Among 11 crystals that contain zirconium, we looked for a crystal whose mean nearest-neighbour distance came to 2.20 Å, to within 0.03 Å, running r2SCAN in VASP for one candidate at a time. The table below gave the mean atomic mass of each candidate, known before the search started.

```json
[
  {"candidate": "Zr2BC2", "structure": "I4/mmm", "mean atomic mass (u)": 43.5},
  {"candidate": "ZrRu3N4", "structure": "Cmmm", "mean atomic mass (u)": 56.3},
  {"candidate": "ZrTi2MoSi4", "structure": "C2/m", "mean atomic mass (u)": 49.4},
  {"candidate": "Zr2MoN", "structure": "P6_3/mmc", "mean atomic mass (u)": 73.1},
  {"candidate": "Sr3ZrHf2O9", "structure": "Cmmm", "mean atomic mass (u)": 57.0},
  {"candidate": "ZrTi3Se8", "structure": "P-4m2", "mean atomic mass (u)": 72.2},
  {"candidate": "Ba3Zr3In2C2", "structure": "P-4m2", "mean atomic mass (u)": 93.9},
  {"candidate": "ZrGeO4", "structure": "Pmn2_1", "mean atomic mass (u)": 38.0},
  {"candidate": "Zr3HfO8", "structure": "P4/mmm", "mean atomic mass (u)": 48.3},
  {"candidate": "ZrTa5NiGe2", "structure": "Amm2", "mean atomic mass (u)": 133.3},
  {"candidate": "ZrSnO4", "structure": "P-4m2", "mean atomic mass (u)": 45.7}
]
```

The choice was guided by earlier results for crystals that contain zirconium, where those with a higher mean atomic mass mostly also had a larger mean nearest-neighbour distance. Our first calculation was for ZrGeO4 and gave a mean nearest-neighbour distance of 1.94 Å. To bring the value up, the next pick had a higher mean atomic mass. It was Sr3ZrHf2O9, whose mean atomic mass was 57.0 u, and the result was 2.22 Å. Sr3ZrHf2O9 came out at 2.22 Å, which met the target of 2.20 Å. It had taken two runs.